Among 16 point defects in crystals that contain fluorine, one with a substitution energy of 6.02 eV, within 0.30 eV, is sought. Calculations use SevenNet-l3i5 in SevenNet, one candidate per run.

The table lists the change in volume per atom of every candidate, taken from earlier calculations.

```json
[
  {"candidate": "MgF2", "crystal structure": "rutile", "defect": "S-doped, cell of 24 atoms", "change in volume (%)": 6.4},
  {"candidate": "BaSrI2F2", "crystal structure": "P2_1/m", "defect": "O-doped, cell of 24 atoms", "change in volume (%)": 3.2},
  {"candidate": "Sr2Ti2Sb2OF2", "crystal structure": "I4/mmm", "defect": "Sn-doped, cell of 36 atoms", "change in volume (%)": 0.1},
  {"candidate": "AlTlF4", "crystal structure": "I4/mcm", "defect": "Zn-doped, cell of 24 atoms", "change in volume (%)": 3.5},
  {"candidate": "PbClF", "crystal structure": "Pmmn", "defect": "O-doped, −2% biaxial strain in the (100) plane, cell of 24 atoms", "change in volume (%)": 0.0},
  {"candidate": "AlF3", "crystal structure": "Cmcm", "defect": "Si-doped, cell of 24 atoms", "change in volume (%)": -2.2},
  {"candidate": "Cs2RbF3", "crystal structure": "Fmmm", "defect": "Se-doped, −1.2% biaxial strain in the (110) plane, cell of 30 atoms", "change in volume (%)": 2.5},
  {"candidate": "Ca3PbF8", "crystal structure": "Cmmm", "defect": "S-doped, cell of 24 atoms", "change in volume (%)": 5.4},
  {"candidate": "RbF", "crystal structure": "rock salt", "defect": "K-doped, cell of 32 atoms", "change in volume (%)": -1.0},
  {"candidate": "CaSnF6", "crystal structure": "R-3", "defect": "Ga-doped, cell of 32 atoms", "change in volume (%)": -2.5},
  {"candidate": "CaF2", "crystal structure": "fluorite", "defect": "S-doped, cell of 48 atoms", "change in volume (%)": 3.3},
  {"candidate": "KLaF4", "crystal structure": "Pmn2_1", "defect": "Ca-doped, cell of 24 atoms", "change in volume (%)": -3.8},
  {"candidate": "LiPtF6", "crystal structure": "R-3", "defect": "Ge-doped, cell of 32 atoms", "change in volume (%)": -1.7},
  {"candidate": "SrF2", "crystal structure": "fluorite", "defect": "Ag-doped, cell of 24 atoms", "change in volume (%)": -0.8},
  {"candidate": "Sc2H3F3", "crystal structure": "R32", "defect": "Cl-doped, cell of 32 atoms", "change in volume (%)": -1.5},
  {"candidate": "NaF", "crystal structure": "rock salt", "defect": "O-doped, cell of 32 atoms", "change in volume (%)": 1.6}
]
```

In earlier results for point defects in crystals that contain fluorine, the change in volume per atom and the substitution energy mostly rise together. A candidate with a larger change in volume per atom is therefore expected to have a higher substitution energy. Starting with Sn-doped Sr2Ti2Sb2OF2, the calculated substitution energy is 0.80 eV. S-doped Ca3PbF8 follows, chosen for its larger change in volume per atom of 5.4 %. Result: 5.78 eV. The result lies within the tolerance, so the search stops at this crystal.